We search 12 crystals that contain cobalt for a basal-plane product of resistivity and mean free path of 8.30 ×10⁻¹⁶ Ω m², within 0.30 ×10⁻¹⁶ Ω m², calculating one candidate at a time with PBEsol in VASP. From earlier calculations, the volume per atom of each candidate is already known, and the values are listed below.

| candidate | structure | volume per atom (Å³) |
|---|---|---|
| LaCo2B2 | I4/mmm | 12.8 |
| Ta2Al3Co | R-3m | 14.4 |
| CoCuPt2 | R3m | 13.3 |
| Co2NiSi3 | P4/mmm | 10.6 |
| CoNi2Cu | I-4m2 | 10.6 |
| CoNiRu2 | P-6m2 | 11.9 |
| Co2NiPd | P4/mmm | 11.5 |
| Al2Co2Cu | R3m | 12.4 |
| TiAlCoCu | P4mm | 12.7 |
| CoCu2Ag | P-6m2 | 12.6 |
| Co2SiGe | P4/mmm | 11.2 |
| FeCo | WC type | 9.8 |

Since earlier results for crystals that contain cobalt show that a larger volume per atom mostly comes with a larger basal-plane product of resistivity and mean free path, we choose the next candidate with this in mind.

For the first candidate, TiAlCoCu, the calculation gives 9.57 ×10⁻¹⁶ Ω m².

The result is too high, so we pick Al2Co2Cu, which has a smaller volume per atom of 12.4 Å³. Its calculation gives 8.40 ×10⁻¹⁶ Ω m².

The search is finished after two runs, since Al2Co2Cu gives 8.40 ×10⁻¹⁶ Ω m² and so meets the target of 8.30 ×10⁻¹⁶ Ω m².